**Matching a target band gap among crystals that contain sodium**

We search 10 crystals that contain sodium for one with a band gap of 2.2 eV within 0.2 eV, calculating the band gap with PBEsol in VASP for one candidate at a time. The table below lists the formation energy of each candidate from earlier calculations.

| candidate | formation energy (eV/atom) |
|---|---|
| NaLiAl2S4 (C222_1) | −1.2099 |
| Cs2NaLaCl6 (Fm-3m) | −2.1857 |
| NaS (CsCl type) | −0.4837 |
| NaAuTe4 (P2/c) | −0.2244 |
| NaPb3 (Cu3Au type) | −0.1330 |
| NaSnS2 (Imma) | −0.7421 |
| Na3InF6 (P2_1/c) | −2.6929 |
| NaLiLa2Hf4O12 (P1) | −3.3922 |
| NaScF4 (R-3m) | −3.5456 |
| Na5InGe2 (P2_1/m) | −0.0902 |

Earlier results for crystals that contain sodium show that those with a higher formation energy mostly have a smaller band gap, and this trend guides the choice among the candidates.

For Cs2NaLaCl6, the first candidate, we obtain a band gap of 5.0 eV. This is too high, so we turn to a crystal with a higher formation energy: NaSnS2, with −0.7421 eV/atom, gives 0.0 eV. The last two results place the target at a formation energy of about −1.3773 eV/atom on a straight line. Nearest among the remaining crystals is NaLiAl2S4 (−1.2099 eV/atom), which gave 3.4 eV. Search terminated without result. From the results so far and the search rule, the sought crystal should have a formation energy between −1.2099 eV/atom and −0.7421 eV/atom. None of the untried candidates falls in this interval. Closest value obtained: 3.4 eV, for NaLiAl2S4.